Which of the crystals that contain caesium has the wanted minimum direct gap

The aim is a minimum direct gap of 0.475 eV, within 0.100 eV, among 13 crystals that contain caesium. Each candidate gets its own HSE06 calculation in the unnamed plane-wave code. No relaxation was part of these runs. The structures had already been relaxed with PBEsol.

For guidance, the table gives the known mean atomic mass of every candidate.

| candidate | mean atomic mass (u) |
|---|---|
| Cs2LiSbI6 (Fm-3m) | 115.59 |
| Cs2ScInBr6 (Fm-3m) | 90.50 |
| Cs2Ag2SiGeO6 (C2) | 56.52 |
| Cs2PdI6 (Fm-3m) | 125.96 |
| Cs2TiBr3Cl3 (R3m) | 73.31 |
| Cs3AlF6 (Fm-3m) | 53.97 |
| Cs2TaNbO6 (P4/mmm) | 63.57 |
| CsNaSe (P4/nmm) | 78.29 |
| Cs2CuAuO2 (C2/m) | 93.06 |
| Cs2GePbI6 (Fm-3m) | 130.71 |
| Cs4HfGeCl12 (R-3m) | 67.12 |
| CsSnI3 (cubic perovskite) | 126.46 |
| Cs4ZrGeCl12 (R-3m) | 62.27 |

For crystals that contain caesium, past results show a higher mean atomic mass usually together with a smaller minimum direct gap. Candidates are picked accordingly.

1. For Cs4HfGeCl12, the first candidate, the calculated minimum direct gap is 3.964 eV.
2. Above target, so the next pick is Cs2LiSbI6, whose mean atomic mass, 115.59 u, is higher. Result: 2.737 eV.
3. Too high. Next is CsSnI3, which has a higher mean atomic mass (126.46 u), giving 0.337 eV.
4. The two most recent results, joined by a straight line, point to a mean atomic mass of roughly 125.83 u. Cs2PdI6, with 125.96 u, is the nearest remaining candidate, and its calculation gave 0.527 eV.

This is the crystal we were looking for, so the search stops here.